We have 10 crystals of space group P4/mmm, and we want the one whose effective electron mass comes to 0.312 mₑ, give or take 0.010 mₑ. Each candidate gets its own r2SCAN calculation in VASP. One thing to keep in mind is that the structures were relaxed with LDA before these calculations were done. The table below lists the band gap for each candidate, taken from earlier calculations.

| candidate | band gap (eV) |
|---|---|
| ZrGe2SnO6 | 1.96 |
| MoTeO6 | 0.79 |
| Ca2ZrSnO6 | 4.55 |
| BaSrZr2O6 | 3.90 |
| Mg2ZrSnO6 | 1.68 |
| Ba2ZrSnO6 | 4.19 |
| LuAl2BiO6 | 3.13 |
| BaSrTi2O6 | 2.24 |
| BaSrHf2O6 | 4.32 |
| BaCaSn2O6 | 2.51 |

For crystals of space group P4/mmm, earlier results suggest that a larger band gap mostly goes with a larger effective electron mass. That tells us which candidate to try.

We begin with BaSrTi2O6. The calculation gives 0.585 mₑ. The result exceeds the target. The next choice, Mg2ZrSnO6, has a smaller band gap of 1.68 eV and gives 0.308 mₑ. That settles it: this is the crystal we were looking for, found after two runs.